### Screening of crystals that contain arsenic by density

A crystal with a density of 7.82 g/cm³, to within 0.10 g/cm³, is to be found among 9 crystals that contain arsenic. Each candidate is calculated in turn with PBE in VASP. The mean atomic mass of each candidate is already known and is listed below.

| candidate | structure | mean atomic mass (u) |
|---|---|---|
| Al2Ga2Sb3As | Amm2 | 79.2 |
| AuAsS | Pnma | 101.3 |
| Be3InAs2P | P-6m2 | 46.1 |
| B5Sb3As8 | Pm | 63.7 |
| BaFeAuAs2 | I-4m2 | 108.0 |
| CoNiAsP | Pmm2 | 55.9 |
| RbCdGeAs2 | P-1 | 84.1 |
| AlAuPt10As2 | Pmmm | 166.0 |
| SrCoNiAs2 | I-4m2 | 71.0 |

In the earlier results for crystals that contain arsenic, the density was mostly higher for crystals whose mean atomic mass is higher. This trend guided the order in which candidates were examined.

The first candidate is B5Sb3As8, and its density comes out as 4.92 g/cm³. The last value lies below the target. Moving to a higher mean atomic mass, RbCdGeAs2 (84.1 u) is calculated, and 4.75 g/cm³ is obtained. The result for RbCdGeAs2 does not follow the rule of thumb and lies further from the target. Other factors besides the mean atomic mass evidently play a part. The search continues. Since the value is too low, a candidate with a higher mean atomic mass is chosen. BaFeAuAs2 (108.0 u) gives 7.77 g/cm³. The target of 7.82 g/cm³ is matched within the tolerance by this crystal, and the search was closed after three runs.